Among 13 films that contain tin, a crystal with a minimum direct gap of 0.988 eV, within 0.100 eV, is sought. Each minimum direct gap comes from a PBEsol calculation in Quantum ESPRESSO, done one candidate after another. Earlier calculations give the mean nearest-neighbour distance for each candidate, as listed below.

```
candidate          crystal structure    film  mean nearest-neighbour distance (Å)
Ba2Sn(010)                      Pnma  11.1 Å                                 3.42
Sc2SnO5(001)                    Cmcm  15.7 Å                                 2.00
SnPb4TeSe4(11-20)                R3m   6.5 Å                                 2.77
ZnSnP2(110)                    I-42d   4.0 Å                                 2.35
Sn4PbSe5(110)                 I4/mmm  12.0 Å                                 2.80
HfSnS4(010)                       Pc  18.9 Å                                 2.51
Ca2SnO4(010)                    Pbam   9.7 Å                                 2.12
TiSnO4(100)                   Pmn2_1   9.2 Å                                 1.89
MgSnO3(11-20)                    R-3   5.3 Å                                 2.00
KSnAs(10-10)                  P6_3mc   7.1 Å                                 2.84
GeSnO4(100)                     Cmmm   6.5 Å                                 1.89
CdSnO3(11-20)                    R-3   5.5 Å                                 2.05
TlSn2SbO6(010)                  Amm2   8.6 Å                                 2.05
```

Among films that contain tin, a larger mean nearest-neighbour distance has mostly gone with a smaller minimum direct gap in earlier results. The search uses this as a guide.

The search begins with Ca2SnO4(010), which gives 2.782 eV.

Since the result is too high, Sn4PbSe5(110) is chosen for its larger mean nearest-neighbour distance (2.80 Å). It gives 0.395 eV.

The last two results, joined by a straight line, suggest a mean nearest-neighbour distance near 2.63 Å. Next is HfSnS4(010) (2.51 Å), the closest remaining, with 0.544 eV.

Since the result is too low, ZnSnP2(110) is chosen for its smaller mean nearest-neighbour distance (2.35 Å). It gives 1.467 eV.

After four runs, no crystal matching the target of 0.988 eV was found. The results and the search rule place the required mean nearest-neighbour distance between 2.35 Å and 2.51 Å. No remaining candidate lies in this interval. Closest so far: HfSnS4(010), with 0.544 eV.